**Finding the strain along [001] under uniaxial stress that gives NbP (I4_1md) a chosen maximum zone-centre phonon frequency without LO shift**

Using PBEsol in VASP, we look for the strain along [001] under uniaxial stress that brings the maximum zone-centre phonon frequency without LO shift of NbP (I4_1md) to 387.5 cm⁻¹, with a tolerance of 0.8 cm⁻¹. The available settings are limited to -1.5, 0, +1.5 and +3 %.

We start at 0 % and get 391.8 cm⁻¹.

That is too high, and a single run doesn't tell us which way to go, so a second run is made at +3 %. It gives 380.3 cm⁻¹.

The last two runs, joined by a straight line, put the target at roughly +1.1 %. At +1.5 %, the closest setting to that, the result is 387.1 cm⁻¹.

The result falls within the tolerance, so the search is finished after three runs.